Problem: at which biaxial strain in the (010) plane does the strain normal to the plane of MnCdSe2 (C2/m) reach 1.01 %, within 0.10 %? I answer this with PBEsol calculations in Quantum ESPRESSO. Runs are only possible at -1, -0.5, +0.5 and +1 %.

Starting at +1 %, I get -1.02 %.

So far the value is too low. From physics, a crystal that is stretched in a plane usually gets thinner across it. I therefore continue with -0.5 %, and the result is 0.58 %.

The straight line through the last two runs crosses the target at about -0.90 %. I therefore calculate at -1 %, the nearest setting, which yields 1.08 %.

The result lies within the tolerance, and I end the search.